Using PBE in CP2K 2026.2, we work through 12 films that contain oxygen, one at a time, in search of an ionisation energy of 4.67 eV within 0.20 eV. A relaxation with PBEsol provides the crystal structures used here.

The table below collects the band gap of every candidate from earlier calculations.

```
candidate,crystal structure,film,band gap (eV)
LiInO2(100),I4_1/amd,10.8 Å,1.899
Sr2CuO3(010),Immm,7.8 Å,0.770
Mg2P2O7(110),C2/m,15.0 Å,4.936
RbTlO(100),P4/nmm,12.7 Å,0.487
YGaO3(001),C2/m,12.0 Å,1.895
V2CdO6(010),C2/m,3.5 Å,2.490
NbAlO4(100),C2/m,11.6 Å,3.310
CaHfO2F2(11-20),R3m,5.5 Å,4.590
Sc2CO(11-20),P-6m2,5.7 Å,0.342
Mg4ZnO5(110),I4/m,4.7 Å,1.832
MgGaInO4(11-20),R3m,5.0 Å,1.637
Sc2Si2O7(110),C2/m,15.2 Å,4.059
```

Earlier results for films that contain oxygen show that those with a larger band gap mostly have a higher ionisation energy. This guides the choice of candidates. For the first candidate, Sc2Si2O7(110), the calculation yields 7.32 eV. The result is too high. A smaller band gap points to Mg4ZnO5(110), with 1.832 eV, and the calculation gives 4.64 eV. With this value within the tolerance, the search has found its crystal after two runs.